We look for a band gap of 1.303 eV, to within 0.100 eV, among 13 crystals that contain magnesium, calculating the candidates one by one with WC in GPAW 26.7.0. The crystal structures had been relaxed with r2SCAN before these calculations.

Each candidate comes with a known mean atomic mass, as listed below.

| candidate | structure | mean atomic mass (u) |
|---|---|---|
| MgCdTeS | P3m1 | 74 |
| SrMg2Bi2 | P-3m1 | 111 |
| Mg3Zn2CdTe6 | Cm | 90 |
| MgSc4ZnSe8 | F-43m | 64 |
| MgCdHg2SeS3 | Pm | 89 |
| Mg4ZnCdTe6 | Cm | 87 |
| Mg3Al2N4 | C2/c | 20 |
| Mg5CdTe6 | Cm | 83 |
| Mg2SiH2O5 | Imm2 | 16 |
| MgAlPt2 | P2_1 | 110 |
| Mg2SeS | F-43m | 40 |
| CsMg4P3 | P4/mmm | 40 |
| MgZn2Te3 | P3m1 | 90 |

Previous results for crystals that contain magnesium point to a simple trend, in which those with a higher mean atomic mass mostly have a smaller band gap. The choice of candidates follows this trend.

1. For the first candidate, SrMg2Bi2, the calculation gives 0.527 eV.
2. That is too low, so next comes a crystal with a lower mean atomic mass: MgZn2Te3, whose mean atomic mass is 90 u. It gives 1.227 eV.

The value agrees with the target within the tolerance, and the search is complete after two runs.